The aim is a surface energy of 0.205 J/m² (within 0.040 J/m²) among 11 films with (010) faces. PBEsol calculations in the unnamed code treat one candidate at a time. Earlier calculations give the mean nearest-neighbour distance of each candidate, as listed below.

```
candidate           crystal structure    film  mean nearest-neighbour distance (Å)
CsCrCl3(010)                     C2/m  10.7 Å                                2.578
NaLiGa8(010)                     C2/m   8.4 Å                                2.634
PtTeSe(010)                        Cm   7.8 Å                                2.509
AuSn2Sb2(010)                    Aea2  13.1 Å                                2.754
InAgSn(010)                      Amm2   5.2 Å                                2.915
TiNb2N3(010)                     Cmcm   7.6 Å                                2.110
TlAgTe(010)                      Pnma   4.8 Å                                2.848
ZrHfO4(010)                      Pmmn   3.6 Å                                1.979
AgSbSe(010)                      Pnma   8.6 Å                                2.568
NaLi2Sc3N3Cl3(010)                 Cm  10.0 Å                                2.169
Pb2Bi2Te5(010)                     Cm  12.7 Å                                2.986
```

For films with (010) faces, earlier results show that a larger mean nearest-neighbour distance mostly goes with a lower surface energy. This trend guides the choice of the next candidate.

The calculation for NaLi2Sc3N3Cl3(010) comes first and returns 1.151 J/m².

Next is NaLiGa8(010), whose mean nearest-neighbour distance of 2.634 Å is larger. Its result is 0.673 J/m².

Since the value is too high, TlAgTe(010) is tried next, having a larger mean nearest-neighbour distance of 2.848 Å. It yields 0.298 J/m².

Following a straight line through the last two results points to a mean nearest-neighbour distance of roughly 2.901 Å. The nearest candidate, InAgSn(010) with 2.915 Å, gives 0.654 J/m².

This departure for InAgSn(010) shows that mean nearest-neighbour distance does not fully determine the outcome. We continue with the remaining candidates. A larger mean nearest-neighbour distance is needed, and Pb2Bi2Te5(010) (2.986 Å) is calculated next, returning 0.194 J/m².

The result matches the target of 0.205 J/m², so this crystal is the one sought.